## Finding a target electron affinity among films with (11-20) faces

Search among 8 films with (11-20) faces for an electron affinity of 4.242 eV, tolerance 0.040 eV. Each candidate run separately with PBE in GPAW. Crystal structures: relaxed with PBEsol first. The values here were calculated on those.

Known from earlier runs: the band gap of each candidate. See the table.

\begin{tabular}{lrrr}
\hline
candidate & crystal structure & film & band gap (eV) \\
\hline
MgZnO2(11-20) & P3m1 & 6.5 Å & 2.27 \\
LiTaO3(11-20) & R3c & 10.3 Å & 3.48 \\
CdSiP2(11-20) & – & 8 Å, P at the surface & 0.53 \\
Al2O3(11-20) & R-3 & 4.8 Å & 3.56 \\
ScTlSe2(11-20) & R-3m & 5.9 Å & 0.55 \\
CaPbS2(11-20) & R-3m & 6.1 Å & 0.32 \\
Ga2AsP(11-20) & P3m1 & 5.9 Å & 0.91 \\
Hg2TeSe(11-20) & R3m & 4.5 Å & 1.23 \\
\hline
\end{tabular}

Among films with (11-20) faces, earlier results link a larger band gap to a smaller electron affinity in most cases. The choice follows this.

Ga2AsP(11-20) first. Result: 4.526 eV.

Over target, so larger band gap next. Candidate MgZnO2(11-20), band gap 2.27 eV. Result: 3.495 eV.

Linear estimate: band gap near 1.28 eV. Nearest remaining candidate is Hg2TeSe(11-20), at 1.23 eV. Got 3.884 eV.

Search stopped. The results so far and the search rule say the wanted crystal should have a band gap between 0.91 eV and 1.23 eV. No untried candidate falls in that range. Closest result: Ga2AsP(11-20), with 4.526 eV.